# Finding a crystal with a chosen volume per atom among crystals that contain niobium

Target: a volume per atom of 16.98 Å³, within 0.30 Å³. Candidates: 12 crystals that contain niobium. I calculate them one by one with PET-OMAD-S, in UPET.

I already have the mean atomic mass for each candidate. It is listed here:

```
candidate,structure,mean atomic mass (u)
Ti2Nb2CN3,I4/mmm,41.9
ZrNbSiGe,Pmm2,71.2
Ti4Ta2NbMoC8,Pm,52.4
LiNbO3,P4mm,29.6
NbAl5,P6_322,38.0
TaNbRuN3,Amm2,69.5
NbMo,Cmm2,94.4
Ta5Nb,P2/m,166.3
TaNbSi,P3m1,100.6
TaNbC2,P-3m1,74.5
Rb2TaNbO6,P4/mmm,54.1
TaNb3C4,P-6m2,63.5
```

My choice follows earlier results for crystals that contain niobium, in which the volume per atom is mostly larger where the mean atomic mass is higher. I start with Ti4Ta2NbMoC8. Its volume per atom comes out at 10.33 Å³. Below target. The next choice is Ta5Nb, with a higher mean atomic mass of 166.3 u, giving 17.65 Å³. The result is above the target, so the next pick has a lower mean atomic mass. That is TaNbSi, with 100.6 u, and it gives 17.26 Å³. That is the crystal sought. I needed three runs to find it.